The aim of this search is to find which of 12 crystals that contain aluminium has an effective electron mass of 0.362 mₑ, within 0.020 mₑ. The effective electron mass is calculated with PBEsol in GPAW 26.7.0 for one candidate at a time.

Earlier calculations provide the band gap of each candidate, and the table below summarises them.

| candidate | structure | band gap (eV) |
|---|---|---|
| AlGa3Ag4Se8 | C2 | 0.42 |
| AlNO4 | P3_221 | 5.52 |
| Lu2YAlO6 | I4/m | 2.90 |
| AlIn3As2P2 | Cmm2 | 0.63 |
| LiLu4AlSe8 | F-43m | 0.53 |
| AlInO3 | Cm | 2.03 |
| AlGaInAs3 | Pm | 0.39 |
| AlGa4Sb5 | I-4 | 0.35 |
| VAlC2 | P6_3mc | 0.56 |
| LaLuAl2O6 | Fm-3m | 3.20 |
| AlIn3Cd2O8 | R-3m | 1.15 |
| Na5AlSe2S2 | P2_1 | 2.33 |

The choice was guided by a trend seen in earlier results for crystals that contain aluminium, namely that a larger band gap mostly comes with a larger effective electron mass.

The first candidate is AlNO4, and its effective electron mass comes out as 0.537 mₑ.

The value exceeds the target, and the search therefore moves to a smaller band gap. For LaLuAl2O6, with a band gap of 3.20 eV, the result is 0.480 mₑ.

With the result too high, Na5AlSe2S2 is chosen next for its smaller band gap of 2.33 eV. It gives 0.248 mₑ.

A linear estimate from the two most recent results places the target near a band gap of 2.76 eV. Among the crystals left, Lu2YAlO6, with 2.90 eV, is closest and yields 0.352 mₑ.

This crystal therefore meets the target of 0.362 mₑ, and no further candidates need to be examined.